Task: among 8 crystals of three elements, find one with a band gap of 1.51 eV ± 0.06 eV. Each candidate is calculated separately with PBE+U in the unnamed plane-wave code. The calculations use structures relaxed previously with PBE.

Already available for every candidate is its mean atomic mass:

| candidate | mean atomic mass (u) |
|---|---|
| MgBe3O4 (Amm2) | 14 |
| HfGeO4 (Cmmm) | 53 |
| TiGeO4 (Cmmm) | 31 |
| Be3CuO4 (Amm2) | 19 |
| Be3CoO4 (Amm2) | 19 |
| LiErSe2 (R-3m) | 83 |
| Be3HgO4 (Amm2) | 36 |
| Be3CdO4 (Amm2) | 25 |

In earlier results for crystals of three elements, mean atomic masses and band gaps mostly move in opposite directions: a higher mean atomic mass, a smaller band gap. The selection follows this trend. Be3CoO4 comes first and gives 2.46 eV. The value exceeds the target, so the next candidate has a higher mean atomic mass. Be3HgO4, at 36 u, gives 1.22 eV. A straight line through the last two results gives a target mean atomic mass of about 32 u. TiGeO4, at 31 u, is the closest one left and yields 1.52 eV. This is the crystal that was looked for. Total: three runs.